We ask which of 14 crystals of four elements has a mean nearest-neighbour distance of 2.4321 Å, within 0.0300 Å. The mean nearest-neighbour distance is calculated with revPBE in the unnamed code, one candidate at a time. Each candidate's mean atomic mass, known beforehand, appears in the table below.

| candidate | structure | mean atomic mass (u) |
|---|---|---|
| K4Cd2CS2 | P4/mmm | 51 |
| Fe4NiPd3B8 | Cm | 43 |
| Ba2TaAlO6 | Fm-3m | 58 |
| Sc2Fe3Ru3C2 | P-4m2 | 58 |
| Li3AlGa2O6 | C2/m | 24 |
| BaZr2PbO6 | P4/mmm | 62 |
| Ba2PbBiS6 | C2/m | 88 |
| MgIn2SnO6 | P-6m2 | 47 |
| KLaHf2O6 | P4/mmm | 63 |
| KLaRuO4 | I4mm | 49 |
| Ba2ZrSnO6 | P4/mmm | 58 |
| Ti3Mo3SiGe2 | P-62m | 67 |
| NiPdSiGe | Pmn2_1 | 66 |
| KLaHf2S6 | P4/mmm | 73 |

Among crystals of four elements, a higher mean atomic mass has mostly gone together with a larger mean nearest-neighbour distance in earlier results, and the search makes use of this.

A first calculation on KLaRuO4 yields 2.1261 Å.

As the value is too low, the next candidate should have a higher mean atomic mass. For KLaHf2O6, with 63 u, the calculation gives 2.2404 Å.

A linear estimate from the last two results suggests a mean atomic mass near 86 u. The closest remaining candidate is Ba2PbBiS6, with 88 u, which yields 2.8162 Å.

Drawing a straight line through the two most recent results, the target corresponds to a mean atomic mass of roughly 71 u. Of the candidates left, KLaHf2S6 (73 u) is nearest, and its result is 2.6902 Å.

This is too high, so a crystal with a lower mean atomic mass is chosen next: NiPdSiGe, with a mean atomic mass of 66 u. It gives 2.4192 Å.

This crystal is therefore the one being looked for, and the search stops.